Finding the biaxial strain in the (100) plane that gives InAu10Bi (C2) a desired mean nearest-neighbour distance

At which biaxial strain in the (100) plane does the mean nearest-neighbour distance of InAu10Bi (C2) come to 2.8592 Å, within a tolerance of 0.0010 Å? To answer this, a series of PBEsol calculations was run in GPAW. Calculations are available only at -1.5, -1, -0.5 and 0 %, so the answer can be given only in terms of these settings.

At −0.5 %, the initial run produces 2.8701 Å. It is established that stretching a crystal usually moves its atoms apart. As the value found up to this point is too high, the search continued at −1 %, where the calculation gave 2.8629 Å. Continuing in the same direction, since the last step did not go far enough, the next run at −1.5 % gives 2.8557 Å. The search ends without a setting that meets the tolerance. The target of 2.8592 Å lies between the results at the neighbouring settings −1.5 % and −1 %, yet neither comes close enough, the nearer being −1.5 % with 2.8557 Å. A straight line between the two results would reach the target at about −1.26 %.